**Selecting from crystals of four elements by maximum zone-centre phonon frequency without LO shift**

The target is a maximum zone-centre phonon frequency without LO shift of 175.4 cm⁻¹, within 20.0 cm⁻¹, among 8 crystals of four elements. Each candidate is calculated separately with SevenNet-0+D3(BJ) in SevenNet 0.13.0. Earlier calculations supply the following values of volume per atom:

```
candidate,structure,volume per atom (Å³)
Sr2CdTeO6,C2/m,13.96
GaIn3TeSe3,Cm,29.67
SrLi3GaTe4,P-43m,30.73
Bi5AsTe3Se3,P3m1,30.10
Al4GaSb2P3,R3m,23.21
La2AlGaO6,R-3,11.40
BiSbTe2Se,P2_1/m,30.87
WMoTe2Se2,P-6m2,22.15
```

In earlier results for crystals of four elements, volume per atom and maximum zone-centre phonon frequency without LO shift mostly move in opposite directions, a larger volume per atom coming with lower values of maximum zone-centre phonon frequency without LO shift. The next candidate is chosen accordingly.

Calculated first, WMoTe2Se2 gives 339.1 cm⁻¹.

This is above the target. A candidate with a larger volume per atom should help, and GaIn3TeSe3 has one, at 29.67 Å³. Its result is 239.9 cm⁻¹.

The value is too high, so BiSbTe2Se is tried next for its larger volume per atom of 30.87 Å³. It gives 169.4 cm⁻¹.

This is the crystal that was looked for, and the search ends.